At which biaxial strain in the (001) plane does the volume per atom of NdGaO3 (Pnma) hit 12.05 Å³, within 0.03 Å³? We find out by running MACE-MPA-0 calculations in MACE 0.3.16. Keep in mind that the calculations can only be done at 0, +1, +2 and +3 %.

The first run, at 0 %, gives 11.96 Å³.

So far the result is too low. We know that stretching a crystal usually gives it more volume, so that points to +1 % as the next setting. It gives 12.10 Å³. Bottom line: no available setting meets the tolerance. The results for neighbours 0 % and +1 % sit on either side of 12.05 Å³. The nearer one is +1 %, at 12.10 Å³, and a straight-line fit between the two reaches the target at about +0.6 %.